Target band gap among crystals of space group C2/m

We want to find, among 13 crystals of space group C2/m, one with a band gap of 2.36 eV, give or take 0.20 eV. Candidates are calculated one after another with r2SCAN in GPAW 26.7.0.

The mean atomic mass of all candidates is already available, as shown in the following table.

| candidate | mean atomic mass (u) |
|---|---|
| MnH4Br2O2 | 27.86 |
| ZrTiSi4 | 41.91 |
| Mg4ZnO5 | 24.26 |
| ScAlCu2O4 | 32.88 |
| Sn6Te2Se3S | 103.04 |
| Cd3Pb9Te6Se4S2 | 139.48 |
| Al3In5N8 | 47.94 |
| Mg4HfSiO8 | 30.84 |
| Mg3ZnS4 | 33.32 |
| Sc2O3 | 27.58 |
| WSb2 | 142.45 |
| Ta2Nb3As5 | 101.52 |
| NaAu3S2 | 113.00 |

In earlier work on crystals of space group C2/m, the band gap has generally been smaller where the mean atomic mass is higher, so we pick candidates with that in mind.

The first candidate is NaAu3S2, and its band gap comes out as 1.38 eV.

This is below the target, so we move to a crystal with a lower mean atomic mass, namely Ta2Nb3As5 (101.52 u), which gives 0.00 eV.

The result for Ta2Nb3As5 has moved away from the target, against the rule of thumb, so the mean atomic mass is clearly not all that counts. The search continues. Since the value is too low, a crystal with a lower mean atomic mass comes next. That is Mg3ZnS4, at 33.32 u, and it yields 2.27 eV.

This is within tolerance. The answer is Mg3ZnS4, with a value of 2.27 eV, found after three runs.